The task for Y2ScInN4 (R3m) is to find the biaxial strain in the (0001) plane that brings its density to 6.031 g/cm³, within 0.020 g/cm³, using SevenNet-l3i5 calculations in SevenNet. Available settings for the runs: -3.6, -2.4, -1.2 and 0 %, and no others.

The search starts at -1.2 %, which gives 6.117 g/cm³. With the value too high and the fact that stretching a crystal usually lowers its density, 0 % is the next setting to run. It yields 6.019 g/cm³. That is within tolerance, so the search stops here.